### TaZn2 (cubic Laves): the strain along [111] under uniaxial stress required for a prescribed density

The aim was to find the strain along [111] under uniaxial stress that brings the density of TaZn2 (cubic Laves) to 11.52 g/cm³, within a tolerance of 0.01 g/cm³, on the basis of PBE calculations carried out in GPAW 26.7.0. Runs can be carried out only at -1, -0.5, 0, +0.5 and +1 %, with no intermediate settings.

At -1 %, the initial run returns 11.64 g/cm³.

So far the value is too high. It is known that stretching a crystal usually lowers its density, and the search therefore continues with 0 %, for which we obtain 11.58 g/cm³.

According to a linear estimate from the last two runs, the target is reached at about +1.00 %. At +1 %, the closest available setting, we find 11.52 g/cm³.

This value is within the tolerance, so the search ends after three runs.

A full record of these runs, arranged in the order in which they were performed, is given in the table that follows.

| strain (%) | density (g/cm³) |
|---|---|
| -1 | 11.64 |
| 0 | 11.58 |
| 1 | 11.52 |